Screening crystals that contain titanium for a given value of mean nearest-neighbour distance

Which of 13 crystals that contain titanium has a mean nearest-neighbour distance of 2.740 Å, within 0.030 Å? The mean nearest-neighbour distance is calculated with r2SCAN+rVV10 in the unnamed plane-wave code, one candidate at a time. The mean atomic mass of each candidate is already known and is listed below.

```
candidate	structure	mean atomic mass (u)
Ti3Rh2Mo	P4/mmm	74
TiFePb2O6	P4/mmm	61
Mg2ZrTiO6	I4/m	28
Ti2CuW	P4/mmm	86
Mg4HfTiO8	C2/m	32
ZrTi3O8	C222	30
Hf2TiSe6	P-3m1	98
Y2TiSiO7	Cm	33
TiTaMo2O8	Pmm2	46
TiNiGe	half-Heusler	60
Ti3Pb2O8	C2/m	53
ZrTiSn2O6	R3m	47
TiPt	CsCl type	121
```

Earlier results for crystals that contain titanium show that those with a higher mean atomic mass mostly have a larger mean nearest-neighbour distance. This guides the choice of the next candidate.

The search starts with Ti3Rh2Mo, which gives a mean nearest-neighbour distance of 2.657 Å.

This is below the target, and Ti2CuW is chosen next for its higher mean atomic mass of 86 u. It yields 2.690 Å.

The last two results, joined by a straight line, point to a mean atomic mass of about 104 u. Running Hf2TiSe6 (98 u), the nearest remaining, gives 2.632 Å.

For Hf2TiSe6, the value moved away from the target. The mean atomic mass is evidently not the only factor, and the search continues. With the value too low, a candidate with a higher mean atomic mass follows. TiPt, whose mean atomic mass is 121 u, gives 2.729 Å.

The search ends here, as this crystal is the one that was looked for.